The question is at which biaxial strain in the (100) plane the band gap of Ta2O5 (Cmmm) reaches 2.554 eV, within 0.006 eV. I answered it with r2SCAN+rVV10 calculations in the unnamed code. For this one, runs can be done at 0, +1.2, +2.4 and +3.6 % and nowhere in between.

At 0 % the result is 2.685 eV. Too high on the first try, and that try was already at one end of the range. So the remaining candidates all lie on one side, and the next run uses +1.2 %, giving 2.678 eV. Moving on in the same direction, to +3.6 %, gives 2.558 eV. That meets the target within the tolerance, and the search ends here.